## Which of the crystals that contain oxygen reaches the target band gap

Using LDA in GPAW, we calculate the band gap of 15 crystals that contain oxygen one by one until one reaches 3.8 eV within 0.1 eV. A relaxation with PBE precedes these calculations and fixes the structures.

We start from the mean atomic mass, which the table gives for each candidate.

\begin{tabular}{lr}
\hline
candidate & mean atomic mass (u) \\
\hline
NaH6SO6F (R3) & 12 \\
MgPbO3 (R3c) & 56 \\
HfTiSi2O8 (P1) & 34 \\
HfTiO4 (Pc) & 48 \\
SiGeN2O (Cc) & 29 \\
Si3SnO8 (C2) & 28 \\
YNbSi2O8 (I-4m2) & 30 \\
Zn2SnO3 (Cmc2\_1) & 50 \\
InBiTeO2 (I4mm) & 97 \\
InI3O9 (P6\_3) & 49 \\
ZrSnPb2O6 (Fm-3m) & 72 \\
Ce2ZrO6 (P-3m1) & 52 \\
LuY2ClO4 (P4/mmm) & 57 \\
LiZrHfBiO6 (I-4) & 58 \\
LuYAl2O6 (I-42m) & 41 \\
\hline
\end{tabular}

The search draws on earlier results for crystals that contain oxygen, in which the band gap is mostly smaller where the mean atomic mass is higher.

Our first calculation, on InI3O9, returns 3.1 eV. The result falls short of the target. We therefore pick HfTiSi2O8, whose mean atomic mass is lower at 34 u, and obtain 4.1 eV. From a linear estimate, the target lies at a mean atomic mass of about 38 u. Among the candidates left, LuYAl2O6 is closest with 41 u, giving 3.7 eV. The search therefore ends with this crystal after three runs.